To find the share of Te replaced by Se at which TiWTe4 (single layer) has a mean nearest-neighbour distance of 2.556 Å within 0.008 Å, runs at several settings are calculated with PBEsol in Quantum ESPRESSO 7.5. Calculations are available only at 0, 25, 50, 75 and 100 %.

The first run, at 25 %, gives 2.618 Å. Too high so far. A second run at 0 % is needed to see which way to go, and it gives 2.729 Å. A straight line through the last two runs reaches the target at about 39 %. The nearest available setting is 50 %, which gives 2.579 Å. The value came closer but not close enough, so the search continues further, at 75 %. It gives 2.560 Å. The result is within the tolerance, and with that the search is complete after four runs.

The following table gives every run mentioned above, listed in the order they were made.

```
share replaced (%)  mean nearest-neighbour distance (Å)
25                                                2.618
0                                                 2.729
50                                                2.579
75                                                2.560
```